Search among 11 crystals that contain arsenic for a lattice thermal conductivity at 300 K of 8.6 W/(m K) (tolerance 1.0 W/(m K)). Each candidate run separately, r2SCAN in the unnamed plane-wave code. Earlier calculations give the following transverse speed of sound for the candidates.

<table>
<tr><th>candidate</th><th>transverse speed of sound (km/s)</th></tr>
<tr><td>GaAlAs2 (P-4m2)</td><td>3.2</td></tr>
<tr><td>In4As3P (P-43m)</td><td>2.4</td></tr>
<tr><td>GaAs (zinc blende)</td><td>3.0</td></tr>
<tr><td>Al2GaSbAs2 (P3m1)</td><td>3.0</td></tr>
<tr><td>Ga5InAs6 (P3m1)</td><td>2.8</td></tr>
<tr><td>Ga3As2P (I-4m2)</td><td>3.2</td></tr>
<tr><td>CdSnAs2 (I-42d)</td><td>2.1</td></tr>
<tr><td>ZnGeAs2 (I-42d)</td><td>2.9</td></tr>
<tr><td>Ga3InAs4 (P-43m)</td><td>2.8</td></tr>
<tr><td>Ga2InSbAs2 (P3m1)</td><td>2.5</td></tr>
<tr><td>In2CuAsSe2 (I-4m2)</td><td>2.1</td></tr>
</table>

Earlier results for crystals that contain arsenic show that a higher transverse speed of sound mostly goes with a higher lattice thermal conductivity at 300 K. This guides the choice of candidates here.

Run 1, Ga5InAs6: lattice thermal conductivity at 300 K 20.9 W/(m K). Too high, so the search moves to a lower transverse speed of sound. In4As3P, with 2.4 km/s, gives 34.8 W/(m K). In4As3P moved the result away from the target, against the rule of thumb. Transverse speed of sound does not decide alone. Search continues. The next candidate, CdSnAs2, has a lower transverse speed of sound of 2.1 km/s, since the last result was too high. It gives 9.1 W/(m K). This crystal fits. No further candidates checked.